**Screening crystals that contain magnesium for a chosen band gap**

Our goal is to find, among 13 crystals that contain magnesium, a crystal with a band gap of 6.10 eV, to within 0.10 eV. The band gap is calculated with PBE in FLEUR, one candidate at a time.

The table below gives the mean atomic mass of each candidate, which we know in advance.

| candidate | structure | mean atomic mass (u) |
|---|---|---|
| MgF2 | fluorite | 21 |
| MgMn6Sn6 | P6/mmm | 82 |
| MgZnS2 | P4/mmm | 38 |
| Mg4ZnO5 | R-3m | 24 |
| Mg3ZnO4 | C2/c | 25 |
| MgGa2As2 | R-3m | 63 |
| Li2Mg2Pb2O5 | P-3m1 | 51 |
| MgCd3 | P-6m2 | 90 |
| Mg2PBr | P3m1 | 40 |
| MgCd2S3 | P6_3mc | 58 |
| MgSc2C2 | P-3m1 | 28 |
| Mg2Mn6CN | P4/mmm | 40 |
| Mg4Se3S | Pm-3m | 46 |

We can use a trend from earlier results: among crystals that contain magnesium, when the mean atomic mass goes up, the band gap mostly goes down. So when the band gap should be smaller, we pick a candidate whose mean atomic mass is higher.

1. First up is Mg2PBr, with a band gap of 1.85 eV.
2. As the result falls short of the target, MgF2, with a lower mean atomic mass of 21 u, is calculated next and gives 6.14 eV.

That settles it: this is the crystal we were looking for, found after two runs.